For Si3Ge3PbC (R3m), the pressure is sought that gives a lattice parameter a of 7.5514 Å, with a tolerance of 0.0080 Å. All runs use r2SCAN in GPAW 26.7.0. The protocol allows calculations at 0, 1.5, 3 and 6 GPa and at no intermediate or further settings.

Starting at 0 GPa, the calculation yields 7.6349 Å. The current result is too high. It is known that pressure usually shortens the lattice parameters, so the search moves to 3 GPa, where the value is 7.5514 Å. The value is within the tolerance, which ends the search after two runs.